This section determines, by PBEsol calculations in VASP 6.6.1, the strain along [100] under uniaxial stress that brings the density of YbSi (Cmcm) to 7.51 g/cm³ within 0.01 g/cm³. Calculations are available only at the following settings: -0.8, 0, +0.8 and +1.6 %.

At 0 % the calculation yields 7.48 g/cm³. It is known that stretching a crystal usually lowers its density. With the present value too low, the next run uses -0.8 % and gives 7.51 g/cm³. The deviation from 7.51 g/cm³ is within the tolerance. The search is complete after two runs.